### Selection by minimum direct gap within a set of crystals that contain titanium

Using r2SCAN in the unnamed plane-wave code, we calculated the minimum direct gap for one candidate at a time in order to find which of 9 crystals that contain titanium reaches 1.356 eV within 0.070 eV. For reference, the previously calculated mean nearest-neighbour distance of each candidate is given in the table.

| candidate | structure | mean nearest-neighbour distance (Å) |
|---|---|---|
| SrTi2PbO6 | I-42m | 2.11 |
| Ti2Pt2SiGe | R3m | 2.54 |
| TiO2 | Pbcn | 1.87 |
| BaSrHfTiO6 | Pmmm | 2.16 |
| HfTiGe2O6 | I4mm | 1.95 |
| TiZnN2 | P3m1 | 1.98 |
| Zr3TiS8 | Pmm2 | 2.44 |
| Sr2TiPbO6 | P4/mmm | 2.14 |
| TiSiO4 | I-4m2 | 1.79 |

For crystals that contain titanium, previous calculations indicate that those with a larger mean nearest-neighbour distance mostly have a smaller minimum direct gap, and the next candidate was chosen on this basis. The initial candidate was TiZnN2, whose minimum direct gap came out at 1.621 eV. With the result above the target, the search moved to SrTi2PbO6, whose mean nearest-neighbour distance is larger at 2.11 Å, and obtained 2.362 eV. Contrary to the rule of thumb, the value for SrTi2PbO6 lies further from the target, so the mean nearest-neighbour distance is not all that matters. The search was continued. To lower the value, a candidate with a larger mean nearest-neighbour distance was selected. Zr3TiS8, with 2.44 Å, gave 1.380 eV. Zr3TiS8, at 1.380 eV, fulfils the criterion, and the search concluded after three runs.